Which biaxial strain in the (0001) plane gives AlGa5N6 (P3m1) a mean nearest-neighbour distance of 1.976 Å, to a tolerance of 0.002 Å? Runs with PBE in CP2K 2026.2 settle the question. Calculations are available at the following settings only: -1.2, 0, +1.2 and +2.4 %.

The initial run is made at 0 % and gives 1.954 Å. It is known that stretching a crystal usually moves its atoms apart. With the current value too low, the appropriate next setting is therefore +1.2 %, giving 1.967 Å. A straight line through the last two runs reaches the target at about +2.0 %. The nearest available setting, +2.4 %, gives 1.977 Å. This falls within the tolerance of the target, so the search ends.